**Adjusting the biaxial strain in the (100) plane to set the mean nearest-neighbour distance of CdCu2SiTe4 (I-42m)**

For CdCu2SiTe4 (I-42m), the question is which biaxial strain in the (100) plane brings the mean nearest-neighbour distance to 2.5520 Å, within 0.0010 Å. Runs with LDA in SIESTA settle it. For this question the available settings are -4.5, -3, -1.5 and 0 %, and the answer must be drawn from among them.

The search starts at 0 %, where the calculation gives 2.5724 Å. It helps here to recall that stretching a crystal usually moves its atoms apart. The value obtained so far is too high, so the next run uses -1.5 %, on the side this indicates, and yields 2.5630 Å. The last two runs, joined by a straight line, point to roughly -3.3 %. At -3 %, the nearest available setting, the result is 2.5556 Å. This is closer, but not yet close enough. Going further in the same direction, to -4.5 %, we obtain 2.5498 Å. The available settings do not allow the target of 2.5520 Å to be met within the tolerance. The two neighbouring settings -4.5 % and -3 % bracket it, and -4.5 % comes nearer, with 2.5498 Å. A straight line between their results meets the target at about -3.9 %.